At what biaxial strain in the (0001) plane does Al (hcp) reach a maximum zone-centre phonon frequency without LO shift of 304.87 cm⁻¹, within 0.70 cm⁻¹? Calculations with PBEsol in the unnamed code can answer that, as follows. Only the following settings can be run: -1, -0.5, 0, +0.5 and +1 %.

At 0 % the result is 308.70 cm⁻¹.

That is too high, and from one run alone it is not clear which way to go, so a second run is made at +0.5 %. It gives 308.98 cm⁻¹.

That step went the wrong way. On the other side, at -0.5 %, the calculation gives 304.78 cm⁻¹.

This result is close enough to 304.87 cm⁻¹, and the search ends after three runs.